Using LDA in GPAW 26.7.0, we look for the pressure at which the density of VCoSe4 (Cmmm) comes to 7.030 g/cm³, with a tolerance of 0.030 g/cm³. We can only run the calculations at 0, 2.5, 5, 7.5 and 10 GPa.

We begin with a run at 2.5 GPa, which gives 6.651 g/cm³. The current value is too low, and pressure raises the density. The next setting is therefore 5 GPa. It returns 6.783 g/cm³. Drawing a straight line through the last two results, we place the target at about 9.7 GPa. At 10 GPa, the nearest setting we can use, the result is 7.021 g/cm³. The result falls within the tolerance, so no further run is needed.